We search 11 crystals that contain magnesium for a minimum direct gap of 2.840 eV, within 0.200 eV. Each candidate is calculated in turn with PBE0@PBE in GPAW. Before these calculations, the structures were relaxed with a different method, PBEsol.

For all candidates, the mean atomic mass is known in advance. It is given below.

```
candidate	structure	mean atomic mass (u)
MgZnCd2Se4	P222_1	78.8
Mg2GeH2O5	Imm2	20.3
MgAl4HgO8	F-43m	32.9
MgZn2CdO4	Amm2	41.4
MgTaNbO6	P-42_1m	43.8
RbKMg2F6	P4/mmm	28.7
LiMgBi	half-Heusler	80.1
MgZnSi2N4	P2_1	25.2
LiMg14SbO16	P4/mmm	22.7
CaMgC2O6	R-3	18.4
MgCO3	R-3c	16.9
```

Earlier results for crystals that contain magnesium show that those with a higher mean atomic mass mostly have a smaller minimum direct gap. This guides the choice of candidate.

LiMgBi is calculated first. It gives 1.761 eV. This is too low. So a crystal with a lower mean atomic mass is next: MgTaNbO6, with a mean atomic mass of 43.8 u. It gives 5.070 eV. The result is too high. We turn to a higher mean atomic mass and choose MgZnCd2Se4 (78.8 u). It yields 2.863 eV. This is the crystal that was looked for. The search took three runs.